### Finding a crystal with a given formation energy among crystals that contain hafnium

We look for a crystal with a formation energy of −0.6859 eV/atom, allowing 0.1000 eV/atom. There are 12 candidates, all crystals that contain hafnium. The calculations use r2SCAN in VASP, one candidate at a time. The mean nearest-neighbour distance of every candidate is known from earlier calculations. Here they are.

```
candidate	structure	mean nearest-neighbour distance (Å)
HfS2	Fd-3m	2.5427
ZrHfTiGeO8	I-4	1.8674
Hf3Ge4Sn	P-43m	2.6414
KHf2AlO6	P4/mmm	2.1515
Hf2TiMoSi4	Pm	2.5099
Hf2NbAlO8	I-4	1.8879
Hf3Nb5N8	Amm2	2.1823
Sr2HfPbO6	P4/mmm	2.2387
La4Hf3TiO14	R-3m	2.1152
HfCoPdSi2	Cmme	2.3910
HfTi2TaO8	Imm2	1.9824
Y2HfO5	Cmcm	2.1066
```

For crystals that contain hafnium, those with a larger mean nearest-neighbour distance mostly have a higher formation energy. This guides the choice.

The calculation for Y2HfO5 comes first. It gives a formation energy of −3.9134 eV/atom.

That is too low. So a crystal with a larger mean nearest-neighbour distance is next: Hf3Ge4Sn, with 2.6414 Å. It gives 0.2909 eV/atom.

From the last two results, a straight line points to a mean nearest-neighbour distance near 2.5171 Å. Hf2TiMoSi4 is nearest among the rest, at 2.5099 Å. It gives −0.6363 eV/atom.

This crystal fits. The search stops here.